# Worked solution: matching the density of AlGa2B3N6 (R3) by choice of pressure

I search for the pressure at which the density of AlGa2B3N6 (R3) comes to 3.52 g/cm³, accepting a deviation of 0.03 g/cm³. Each run is a rev-vdW-DF2 calculation in VASP. The settings available to me are 0, 1.5, 3 and 6 GPa, and nothing in between.

My first calculation is at 6 GPa, and the result is 3.94 g/cm³. The result is too high. I know that pressure raises the density, so the next setting is 3 GPa. It gives 3.71 g/cm³. A linear estimate from the last two runs puts the target at about 0.5 GPa. I use the nearest setting, 0 GPa, and obtain 3.43 g/cm³. A straight line through the last two runs reaches the target at about 1.0 GPa. The nearest available setting is 1.5 GPa, which gives 3.59 g/cm³. The results for 0 GPa and 1.5 GPa lie on either side of the target of 3.52 g/cm³, and there is no setting between them. Neither is within the tolerance. The closer one is 1.5 GPa, with 3.59 g/cm³. By linear interpolation the target corresponds to about 0.8 GPa.

For reference, here are all the runs described above, in the order they were carried out.

```
pressure (GPa),density (g/cm³)
6,3.94
3,3.71
0,3.43
1.5,3.59
```